The density of states near the Fermi level of crystals that contain indium: locating a target value

Among 10 crystals that contain indium, one is to be found whose density of states near the Fermi level equals 0.455 states/eV per atom within a tolerance of 0.010 states/eV per atom. The candidates are calculated one after another, with rVV10 in the unnamed code.

The following values of the mean nearest-neighbour distance are available from earlier calculations.

```
candidate	mean nearest-neighbour distance (Å)
InSnPBr (R3m)	2.895
In3Ge2 (R-3m)	3.191
Ga3InSbN3 (P3m1)	2.113
InB3N4 (P-6m2)	1.716
InAgTcCl6 (R3)	2.482
In2Ge2S5 (P-3m1)	2.584
InB2Sb3 (Fmm2)	2.271
InGe2SbTe5 (P3m1)	2.971
In2Ge2Te5 (P-3m1)	2.982
InBN2 (P-6m2)	1.887
```

Among crystals that contain indium, a larger mean nearest-neighbour distance has mostly been found to go with a higher density of states near the Fermi level. The choice of candidates is guided accordingly. The search is begun with Ga3InSbN3, for which 0.137 states/eV per atom is obtained. Since the result falls short of the target, the next candidate should have a larger mean nearest-neighbour distance. InSnPBr is chosen (2.895 Å), and 0.459 states/eV per atom is obtained. This crystal is therefore the one sought, and the search is ended.